Which of 9 crystals of space group I-42d that contain selenium has a band gap of 1.7 eV, within 0.1 eV? We calculate the band gap for one candidate at a time with r2SCAN in GPAW 26.7.0. For guidance, the table below gives the known mean atomic mass of every candidate.

| candidate | mean atomic mass (u) |
|---|---|
| Ga2SiSe | 61.6 |
| KGaSe2 | 66.7 |
| LiInSe2 | 69.9 |
| NaAlSe2 | 52.0 |
| AlAgSe2 | 73.2 |
| SiSe2 | 62.0 |
| SnSe2 | 92.2 |
| NaInSe2 | 73.9 |
| NaGaSe2 | 62.7 |

Among crystals of space group I-42d that contain selenium, earlier results indicate that the mean atomic mass and the band gap tend to move in opposite directions. This is used to guide the choice.

Starting with NaGaSe2, the calculation gives 2.4 eV. That is too high, so we turn to a crystal with a higher mean atomic mass: NaInSe2, whose mean atomic mass is 73.9 u. It gives 1.9 eV. Too high, so a higher mean atomic mass is called for. The next choice is SnSe2, at 92.2 u, and it yields 1.7 eV. This is the crystal we were looking for, so the search stops here.